This search uses rev-vdW-DF2 in VASP to find the biaxial strain in the (0001) plane at which HfSe2 (R-3m) reaches a density of 7.44 g/cm³ within 0.03 g/cm³. Keep in mind that the search is limited to the settings -3, -1.5, 0, +1.5 and +3 %, because runs can only be carried out at these.

A first run at 0 % returns 7.28 g/cm³.

The result so far is too low. Since stretching a crystal usually lowers its density, the next setting should lie on the side that corrects this, so we ran -1.5 %, which gave 7.45 g/cm³.

This result meets the target within the tolerance, so we stopped the search at this point.